We looked for the biaxial strain in the (001) plane that brings the volume per atom of ZrAl3 (I4/mmm) to 17.810 Å³ (tolerance 0.060 Å³), calculating with PBE in CP2K 2026.2. The settings open to us are limited to 0, +1.5, +3 and +4.5 %.

A first calculation at 0 % yields 17.433 Å³. Because stretching a crystal usually gives it more volume, a result that is too low calls for a move towards +3 %. That run gives 18.256 Å³. From the last two runs, a linear estimate gives roughly +1.4 %. The run at +1.5 %, the closest available, yields 17.846 Å³. Close enough to 17.810 Å³, so the search is complete.